Candidates are drawn from 8 crystals that contain sulfur, and for each in turn the density is calculated with PBEsol in VASP 6.6.1. The aim is a value of 7.489 g/cm³, within 0.100 g/cm³. The following table gives the known mean atomic mass of every candidate.

| candidate | mean atomic mass (u) |
|---|---|
| Sr2SeS (R-3m) | 71.6 |
| Cu2ZnSnS4 (I-42m) | 54.9 |
| PtS2 (I4_1/amd) | 86.4 |
| LaBiS2O (P4/nmm) | 85.6 |
| LiTlS2 (P-4m2) | 68.9 |
| BaS (P4/nmm) | 84.7 |
| PbS (CsCl type) | 119.6 |
| CaGeS3 (cubic perovskite) | 41.8 |

Earlier results for crystals that contain sulfur show that those with a higher mean atomic mass mostly have a higher density. This guides the choice of candidate. Starting with Cu2ZnSnS4, one obtains 4.700 g/cm³. The value lies below the target, so PtS2 (I4_1/amd), whose mean atomic mass of 86.4 u is higher, is calculated next, giving 6.783 g/cm³. The result falls short of the target. The next candidate is therefore PbS, whose mean atomic mass is higher at 119.6 u, and it yields 8.656 g/cm³. Outcome: no match found. The results gathered, taken together with the rule that steered the search, place the mean atomic mass of the wanted crystal between 86.4 u and 119.6 u. No remaining candidate has a mean atomic mass in that interval. Closest result: PtS2 (I4_1/amd), with 6.783 g/cm³.